**Target maximum zone-centre phonon frequency without LO shift of WSeS (single layer): search over biaxial strain in its plane**

At which biaxial strain in its plane does the maximum zone-centre phonon frequency without LO shift of WSeS (single layer) reach 423 cm⁻¹, within 1 cm⁻¹? This is determined by calculations with PBEsol in VASP. No settings other than -2, -1, 0, +1 and +2 % were considered in the calculations.

First, a run at +2 % is performed, giving 410 cm⁻¹.

The extreme setting used first gave too low a value. Consequently, only the settings on one side were left to be tried, and the run with +1 % followed, yielding 415 cm⁻¹.

A straight line through the last two runs reaches the target at about −0.6 %. The nearest available setting is −1 %, which gives 423 cm⁻¹.

The deviation from the target is within the tolerance. The search was therefore closed.